**Search for the biaxial strain in the (10-10) plane that gives InCuSe2 (R3m) a target density**

The search concerns InCuSe2 (R3m): which biaxial strain in the (10-10) plane gives a density of 5.55 g/cm³, within 0.01 g/cm³? It is carried out with PBE in VASP. Calculations are possible at -2.25, -1.5, -0.75 and 0 % and at no other setting.

A first run at 0 % gives 5.49 g/cm³. So far the result is too low. It is known that stretching a crystal usually lowers its density. The next setting was therefore −0.75 %, which gave 5.53 g/cm³. The direction was right, the step too short. The next run, at −1.5 %, gives 5.58 g/cm³. A target of 5.55 g/cm³ falls between the results of the adjacent settings −1.5 % and −0.75 %. Both miss the tolerance. The best available is −0.75 %, at 5.53 g/cm³. The target is reached at about −1.05 % on a straight line between the two results.